**Search over pressure for a given Fermi velocity of ScAl3 (Cu3Au type)**

The aim is to find the pressure at which the Fermi velocity of ScAl3 (Cu3Au type) reaches 9.28 ×10⁵ m/s, to within 0.04 ×10⁵ m/s. This is answered with LAK calculations in VASP 6.6.1. Calculations can be run only at the following settings: 0, 5, 10, 15 and 20 GPa.

The search begins at 0 GPa, where the value is 8.54 ×10⁵ m/s.

Next is 10 GPa, which gives 9.10 ×10⁵ m/s. It was chosen because the first run, at an extreme of the range, gave a value below the target, so only one side of the range was left to search.

On a linear estimate from the two most recent runs, the target lies near 13.2 GPa. A run at 15 GPa, the nearest available setting, gives 9.27 ×10⁵ m/s.

The result is within tolerance, which concludes the search.